# Reaching a target volume per atom in BaPd2 (cubic Laves) by adjusting the biaxial strain in the (001) plane

The question is at which biaxial strain in the (001) plane the volume per atom of BaPd2 (cubic Laves) reaches 21.67 Å³, within 0.01 Å³. Calculations with PET-MAD-S 1.6 in UPET are used to answer it. No settings other than 0, +0.8, +1.6 and +2.4 % can be run.

A first run at 0 % gives 21.40 Å³. The value so far is too low. It is known that stretching a crystal usually gives it more volume. The next run therefore uses +1.6 %, which gives 21.55 Å³. A straight line through the last two runs reaches the target at about +2.88 %. The nearest available setting is +2.4 %, which gives 21.67 Å³. The target of 21.67 Å³ is thus met within the tolerance. The search ends after three runs.